For Ba4SrZr5O15 (Cmmm), the biaxial strain in the (001) plane was sought at which the band gap equalled 3.04 eV to within 0.01 eV. The runs used PBE in VASP 6.6.1. The workflow allowed runs at 0, +0.75, +1.5 and +2.25 % and at no other settings.

A first calculation was made at +2.25 %. The result was 2.98 eV.

A value that was too low came from the first run, which had used the setting at the end of the range. The search therefore continued with +1.5 % on the only side left, and this run gave 3.04 eV.

With the result within the tolerance around the target of 3.04 eV, the search was complete after two runs.